This search finds the thickness of a film with (100) faces for which the electron affinity of MgH2 (rutile) equals 2.447 eV within 0.005 eV. Calculations: r2SCAN+D3(BJ)-ATM, the unnamed code. The search is limited to 6.7, 11.2, 15.6 and 20.1 Å. Runs at other settings are not possible.

Starting at 15.6 Å yields 2.478 eV. The result is above the target. A single run cannot tell the direction, so the next one is at 20.1 Å. It gives 2.494 eV. The value moved the wrong way, so we try 11.2 Å on the other side. The result is 2.450 eV. This lies within the tolerance of the target. The search took three runs.

The following table gives every run in sequence.

| thickness (Å) | electron affinity (eV) |
|---|---|
| 15.6 | 2.478 |
| 20.1 | 2.494 |
| 11.2 | 2.450 |